The goal is a band gap of 3.08 eV for SiC (wurtzite), with a tolerance of 0.02 eV. We vary the strain along [11-20] under uniaxial stress and calculate each case with HSE06@PBE in GPAW 26.7.0. The crystal structures were relaxed beforehand with PBEsol, a different method from the one used for these values. Only a fixed set of settings can be run: -2.25, -1.5, -0.75 and 0 %.

We start at 0 %. The result is 3.20 eV. The first setting tried was the outermost one available. The value it produced was too high. Only one direction is left open. The next run uses −1.5 % and returns 3.05 eV. The runs at −1.5 % and 0 % bracket the target. A run at −0.75 %, which lies between them, gives 3.13 eV. No available setting meets the target. Between the neighbours −1.5 % and −0.75 % the result crosses 3.08 eV, but both miss it by more than the tolerance. The nearer one is −1.5 %, which gives 3.05 eV. Drawing a straight line between them, we would expect the target at about −1.22 %.